Calculations with r2SCAN+D3(BJ)-ATM+SOC in the unnamed code are used to find, among 10 crystals that contain oxygen, a crystal whose minimum direct gap equals 1.97 eV to within 0.10 eV. Only one candidate is calculated at a time.

Earlier calculations provide the volume per atom of every candidate, as summarised in the table below.

\begin{tabular}{lrr}
\hline
candidate & structure & volume per atom (Å³) \\
\hline
H4CN2O & Pnma & 8.002 \\
KLiO & I4/mmm & 19.329 \\
LaAlO3 & cubic perovskite & 10.793 \\
LaCuO2 & R-3m & 17.961 \\
NaTaO3 & cubic perovskite & 12.205 \\
ZnO & zinc blende & 11.716 \\
LuVO4 & I4\_1/amd & 12.660 \\
KCuO & I4/mmm & 19.182 \\
Li2ZrTeO6 & R3 & 10.618 \\
KAgO & I4/mmm & 21.541 \\
\hline
\end{tabular}

Among crystals that contain oxygen, earlier results indicate that the minimum direct gap is mostly smaller where the volume per atom is larger. This trend was used in selecting candidates.

1. For NaTaO3, the first candidate, the minimum direct gap is calculated to be 3.34 eV.
2. This result is too high, so a crystal with a larger volume per atom is taken next: LaCuO2, with a volume per atom of 17.961 Å³. It gives 2.72 eV.
3. With the result above the target, KAgO is selected next for its larger volume per atom of 21.541 Å³. This yields 2.02 eV.

As this value lies within the tolerance of the target, the search among the crystals was concluded with this candidate.